# Finding the shear strain between [0001] and [1-100] at which FePt (R-3m) reaches a target mean nearest-neighbour distance

Question: at which shear strain between [0001] and [1-100] does the mean nearest-neighbour distance of FePt (R-3m) reach 2.6846 Å, within 0.0020 Å? Calculations with PBE in the unnamed plane-wave code answer it. Runs are possible only at 0, +1.5, +3 and +4.5 %.

A run at 0 % opens the search with 2.6979 Å.

The opening run takes an extreme setting. Its value comes out too high, so only the settings on one side stay in play. Next is +3 %, which gives 2.6789 Å.

The linear estimate from the last two runs is about +2.1 %. We run at +1.5 %, the closest available setting, and get 2.6883 Å.

+1.5 % and +3 % sit next to each other in the list of settings. Their results enclose 2.6846 Å, but each misses it by more than the tolerance. The search stops here with +1.5 % as the closest, at 2.6883 Å. A straight line between the two points crosses the target near +2.1 %.